Looking for an effective hole mass of 0.72 mₑ within 0.08 mₑ among 12 crystals of two elements, calculating one candidate at a time with PBEsol in VASP. Below is the minimum direct gap per candidate, as found in earlier calculations.

```
candidate    structure  minimum direct gap (eV)
B2S3            P3_121                     2.04
BeO           wurtzite                     7.47
LiO           P6_3/mmc                     2.12
BeTe       zinc blende                     3.59
SiO2              Pbcn                     5.59
Si4Ge              R3m                     1.22
ZnTe            P6_422                     0.45
Si5Ge3            Amm2                     0.50
Li3As            Fm-3m                     2.49
Ga2O3             Ia-3                     2.55
SnS2             Fd-3m                     1.17
CdS               P3m1                     1.02
```

The choice is guided by earlier results for crystals of two elements, where a larger minimum direct gap mostly came with a larger effective hole mass. The first run is BeO, giving 1.03 mₑ. Too high, so we chose SiO2, with a smaller minimum direct gap of 5.59 eV. It gives 1.00 mₑ. Since the value exceeds the target, the next candidate is BeTe, whose minimum direct gap is smaller at 3.59 eV. Its result is 0.28 mₑ. Stopping the search for now, with the target of 0.72 mₑ not reached. Based on the rule behind the search and the results in hand, the crystal would need a minimum direct gap in the range 3.59 eV to 5.59 eV, and none of the remaining candidates is in that range. The closest value came from SiO2: 1.00 mₑ.